We seek the biaxial strain in the (0001) plane that brings the band gap of GaInO3 (P6_3/mmc) to 1.410 eV, within 0.010 eV, using PBE calculations in Quantum ESPRESSO. Restriction: the setting is limited to -1.6, -0.8, 0, +0.8 and +1.6 %.

At 0 %, the first run gives 1.333 eV.

The value is too low. One run does not give the direction, so a second run follows at +0.8 %: 1.261 eV.

The last two runs, joined by a straight line, put the target near −0.86 %. Run at −0.8 %, the closest available: 1.407 eV.

This is within the tolerance, and the search ends.